## Finding the biaxial strain in the (0001) plane at which Mg4As2O9 (P-3c1) reaches a target band gap

Which biaxial strain in the (0001) plane gives Mg4As2O9 (P-3c1) a band gap of 5.292 eV, allowing 0.020 eV? The answer comes from calculations with HSE06+D3(BJ), run in the unnamed code. Before these calculations, all structures were relaxed with a different method, PBE. Runs can only be done at -3.6, -2.4, -1.2 and 0 %. Nothing in between is available.

At 0 %, the first calculation yields 4.902 eV.

Run 1 was at an end of the available range. The value was too low. The search continues on the one remaining side. Setting -1.2 % gives 5.075 eV.

Joining the last two results by a straight line gives about -2.7 % for the target. At -2.4 %, the nearest setting, the result is 5.194 eV.

A straight line through the last two runs reaches the target at about -3.4 %. The nearest available setting is -3.6 %, which gives 5.288 eV.

This meets the tolerance, which ends the search after four runs.